## Finding a crystal with a chosen mean nearest-neighbour distance among crystals that contain nickel

The question in this section is which of 11 crystals that contain nickel has a mean nearest-neighbour distance of 1.9808 Å, to within 0.0100 Å. The mean nearest-neighbour distance was calculated one candidate at a time with PET-OMat-S in UPET 0.3.1. The mean atomic mass was already available for all the candidates and is listed below.

```
candidate             mean atomic mass (u)
Ni2PdPt2 (Imm2)                      122.8
Fe2Ni2Pd5Si (P4/mmm)                  78.9
CoNiPtRu (Pmmm)                      103.4
NiPtF6 (R-3)                          46.0
NiCu3 (R-3m)                          62.3
MnInNiAu (P-43m)                     106.4
MnCo2Ni (Pmma)                        57.9
MnFe2Ni5Pt4 (P4mm)                   103.4
CoNi2Sn6 (I4/mmm)                     98.7
NiCu2PtSi4 (Pm)                       61.7
MnCoNi2 (C2/m)                        57.8
```

For crystals that contain nickel, earlier results suggest that a higher mean atomic mass usually goes with a larger mean nearest-neighbour distance. This trend helped to decide which candidate to try next.

For the first candidate, CoNiPtRu, the mean nearest-neighbour distance is 2.5897 Å. As this is too high, a crystal with a lower mean atomic mass was needed, and NiPtF6, at 46.0 u, gives 1.9767 Å. The result is within the tolerance of the target, which means this is the crystal being looked for. The search took two runs.